### Matching a target minimum direct gap among films that contain cadmium

Among 9 films that contain cadmium, one with a minimum direct gap of 1.13 eV, within 0.03 eV, was sought. Candidates were calculated one after another with PBEsol, using Quantum ESPRESSO.

Values of mean nearest-neighbour distance from earlier calculations were available for all candidates and are given below.

| candidate | crystal structure | film | mean nearest-neighbour distance (Å) |
|---|---|---|---|
| MgCd4Se5(100) | I-4m2 | 6.4 Å | 2.5776 |
| CdTe(10-10) | wurtzite | 11.9 Å | 2.7718 |
| CaCdF4(100) | C2/m | 18.7 Å | 2.3278 |
| ZnCdTe2(11-20) | P3m1 | 8.8 Å | 2.6427 |
| ZnCdHgTe3(100) | Imm2 | 9.0 Å | 2.6913 |
| ZnCd2SeS2(010) | Imm2 | 18.2 Å | 2.3996 |
| Cd3Hg2Te5(100) | I-4m2 | 6.9 Å | 2.7787 |
| Zn2Cd2TeSe3(010) | Cm | 8.4 Å | 2.4843 |
| HgCdTe2(11-20) | P3m1 | 9.2 Å | 2.7691 |

For films that contain cadmium, earlier results indicated that the minimum direct gap was mostly smaller where the mean nearest-neighbour distance was larger. This rule guided the search. First, MgCd4Se5(100) was taken, giving a minimum direct gap of 1.54 eV. The result was too high, so a crystal with a larger mean nearest-neighbour distance was taken next: ZnCdTe2(11-20), whose mean nearest-neighbour distance is 2.6427 Å. It gave 1.81 eV. ZnCdTe2(11-20) went against the expected trend, moving away from the target, which showed that more than the mean nearest-neighbour distance mattered. A candidate with a larger mean nearest-neighbour distance was needed because the result was too high. HgCdTe2(11-20), with 2.7691 Å, gave 1.14 eV. The crystal therefore met the requirement, and the search stopped here.